**Screening crystals of space group P4/nmm that contain oxygen for a given density**

The question is which of 10 crystals of space group P4/nmm that contain oxygen has a density of 4.762 g/cm³, within 0.200 g/cm³. The density was calculated for one candidate at a time, with SevenNet-l3i5+D3(BJ) in SevenNet.

The mean atomic mass of each candidate is already known and is listed below.

| candidate | mean atomic mass (u) |
|---|---|
| Na2InH4O4F | 20.65 |
| Na2InH4IO4 | 29.64 |
| LuBiS2O | 92.81 |
| MgSnO2 | 43.75 |
| LiHO | 7.98 |
| YClO | 46.79 |
| Na2InH4ClO4 | 22.02 |
| Na2InH4BrO4 | 25.73 |
| LaClO | 63.45 |
| LaBiSe2O | 104.37 |

Earlier results for crystals of space group P4/nmm that contain oxygen show that those with a higher mean atomic mass mostly also have a higher density, and this is used to guide the choice of candidates. Starting with LiHO, the result is 1.585 g/cm³. That is too low, so the next candidate should have a higher mean atomic mass: YClO, at 46.79 u. It gave 4.634 g/cm³. That matches the target of 4.762 g/cm³, so this crystal is the one looked for.